To find a crystal among 12 crystals of space group Fm-3m with a formation energy of −0.9929 eV/atom (within 0.0700 eV/atom), candidates were calculated one after another at the r2SCAN level using VASP 6.6.1.

Earlier calculations provide the mean nearest-neighbour distance for every candidate, as summarized below.

| candidate | mean nearest-neighbour distance (Å) |
|---|---|
| La2TiFeO6 | 2.111 |
| Cs2RbBiF6 | 2.539 |
| Sr2GePbO6 | 2.105 |
| La2MnAlSe6 | 2.660 |
| Ba2RuBiO6 | 2.203 |
| Mg2ZrSnO6 | 2.173 |
| YAg3Br6 | 2.966 |
| K2PtI6 | 2.977 |
| Cs2AgBiI6 | 3.263 |
| TiGe2SnO6 | 2.106 |
| Sr2CrGeO6 | 2.059 |
| LiTlCl3 | 2.889 |

Among crystals of space group Fm-3m, a larger mean nearest-neighbour distance has mostly gone with a higher formation energy in earlier results, and the choice of candidates is guided by this.

A first calculation for Sr2GePbO6 gives −2.1688 eV/atom. With the result below the target, we turned to La2MnAlSe6, whose mean nearest-neighbour distance of 2.660 Å is larger, and found −1.3095 eV/atom. On a linear estimate from the two most recent results, the target corresponds to a mean nearest-neighbour distance near 2.864 Å. The closest remaining candidate is LiTlCl3, at 2.889 Å. Its result is −1.0562 eV/atom. With this result, the search has found the crystal it was looking for, after three runs.